**Target density within crystals that contain boron**

This search covers 15 crystals that contain boron. It seeks a density of 3.116 g/cm³ (tolerance 0.200 g/cm³) and calculates it with PBE in VASP for one candidate at a time.

Each candidate's mean atomic mass is known beforehand, as listed below.

| candidate | structure | mean atomic mass (u) |
|---|---|---|
| CdCo4PbB4 | Cmmm | 59.9 |
| B4As3N | R3m | 35.3 |
| B3SbN4 | P-43m | 26.3 |
| Al3InB2N6 | P1 | 25.1 |
| WMoB2 | I4_1md | 75.4 |
| MgHfB4 | Immm | 41.0 |
| Al3GaB2AsP5 | Cm | 33.5 |
| In2BSb2As | Pm | 93.1 |
| NaLiB2O4 | I-4 | 14.4 |
| YAlBN3 | P3m1 | 28.1 |
| Al4Ga3BN8 | Pm | 27.5 |
| InBAsP | Pmm2 | 57.9 |
| RuB2 | Fddd | 40.9 |
| In2BSb2As | P3m1 | 93.1 |
| HfAlB4 | Pmmm | 41.5 |

Earlier results show a pattern for crystals that contain boron. Those with a higher mean atomic mass mostly also have a higher density, which guides the next pick. First: Al4Ga3BN8, with a density of 4.367 g/cm³. Too high. Next comes NaLiB2O4, with a lower mean atomic mass of 14.4 u, giving 2.950 g/cm³. The match to 3.116 g/cm³ identifies this crystal as the one sought. Two runs were made in all.